Selecting from crystals of four elements a crystal of given formation energy

There are 16 crystals of four elements to choose from, and the aim is a formation energy of -3.685 eV/atom, within 0.100 eV/atom. Each candidate's formation energy is computed separately at the r2SCAN level in VASP.

The table below lists the mean nearest-neighbour distance of each candidate, taken from calculations carried out previously.

```
candidate    structure  mean nearest-neighbour distance (Å)
RbCa2AsSe        I-4m2                               2.9248
Ta5V2SiC6          R3m                               2.1966
CdSnTeS         P4/mmm                               2.8788
Ti2Al2RhRu3     P4/mmm                               2.5861
Y2ScAl3N6         P3m1                               1.9972
CsLaGe2O6       P4/mmm                               2.1001
ZrTiSiGe          Pmmm                               2.6851
La2ScAl3O9       P-3m1                               2.0091
Zr2HfAlN          Cmcm                               2.3835
TiVCN           P4/mmm                               2.0893
VInAg2O5          P4mm                               2.0495
TiRe3Te4S4         R3m                               2.4729
MgHg3Se2S2         R3m                               2.5798
Ba2YScSe5       Cmc2_1                               2.8335
LaLuAl2O6          R32                               1.9801
GaInTeS2          Imm2                               2.4128
```

For crystals of four elements, previous results indicate that the formation energy tends to be higher when the mean nearest-neighbour distance is larger. This tendency informs which candidate is tried. For Ti2Al2RhRu3, the first crystal calculated, the formation energy is -0.868 eV/atom. This is too high, so a crystal with a smaller mean nearest-neighbour distance is taken next: Y2ScAl3N6, whose mean nearest-neighbour distance is 1.9972 Å. It gives -1.507 eV/atom. As the result exceeds the target, the next candidate should have a smaller mean nearest-neighbour distance. LaLuAl2O6, with 1.9801 Å, yields -3.621 eV/atom. This is the crystal that was looked for, and no further candidates need be examined.